The question is which of 8 sheets that contain selenium has an ionisation energy of 5.567 eV, within 0.020 eV. The ionisation energy is calculated with revTPSS in VASP, one candidate at a time. Before these calculations, the structures had been relaxed with a different method, PBE+D3(BJ).

For each candidate, the band gap is known from earlier work. The table lists them.

| candidate | form | band gap (eV) |
|---|---|---|
| Zr2Se3S | single layer | 0.475 |
| HfSe2 | parallel, Se over Se | 0.443 |
| WMoSe4 | 2 layers | 1.136 |
| MoSe2 | single layer | 1.563 |
| WSe2 | single layer | 1.681 |
| GeSn2Se6 | 2 layers | 0.317 |
| InSe | 2 layers | 1.225 |
| Ga3In3Te2Se4 | single layer | 1.601 |

What helps in picking candidates is that, for sheets that contain selenium, earlier results mostly pair a larger band gap with a lower ionisation energy.

For InSe, the first one tried, the ionisation energy is 5.754 eV. We are above the target, so I chose Ga3In3Te2Se4, which has a larger band gap (1.601 eV). The calculation gives 5.585 eV. So this crystal is the one, found after two runs.